### Biaxial strain in the (0001) plane required for a target band gap in LiCl (wurtzite)

Question: at which biaxial strain in the (0001) plane does the band gap of LiCl (wurtzite) reach 8.942 eV, within 0.005 eV? The answer is obtained from G0W0@LDA calculations in ABINIT. The crystal structures were relaxed beforehand with PBEsol. Calculations are available only at -2.4, -1.6, -0.8 and 0 %.

The first run, at 0 %, gives 8.878 eV. Run 1 was placed at a boundary setting and returned a value below the target. All remaining candidates lie on one side of it. The next run, at -0.8 %, returned 8.940 eV. The deviation from the target 8.942 eV is within the tolerance, so the search stops here.